Using MACE 0.3.16 with MACE-MPA-0, the shear modulus is calculated for candidates from 11 crystals that contain carbon, one at a time, until one reaches 82 GPa within 6 GPa.

Earlier calculations give the following values of formation energy for the candidates.

| candidate | structure | formation energy (eV/atom) |
|---|---|---|
| Nb4CN3 | Pm-3m | -0.8058 |
| Sc4CN3 | Pm-3m | -1.4902 |
| TaV3C4 | Pm-3m | -0.4728 |
| ZrSiSnC | Pmn2_1 | -0.0052 |
| TiCdCo6C2 | P4/mmm | -0.0778 |
| Y2Re4Si2BC | C2/m | -0.5005 |
| YScC3N6 | Cm | -0.8056 |
| Hf3AlC2 | P6_3/mmc | -0.8485 |
| Zr3Hf2C5 | R-3m | -0.9357 |
| TaNbC | P3m1 | -0.5845 |
| ZrSnC2 | P-4m2 | 0.4257 |

The choice is guided by earlier results for crystals that contain carbon, in which a higher formation energy usually accompanies a lower shear modulus.

1. Starting with ZrSiSnC gives a shear modulus of 39 GPa.
2. The result lies below the target. The next choice, TaV3C4, has a lower formation energy of -0.4728 eV/atom and gives 184 GPa.
3. A straight line through the two most recent results gives an estimated formation energy of -0.1439 eV/atom for the target. TiCdCo6C2, whose formation energy of -0.0778 eV/atom is the nearest available, gives 87 GPa.

This crystal is therefore the one being looked for.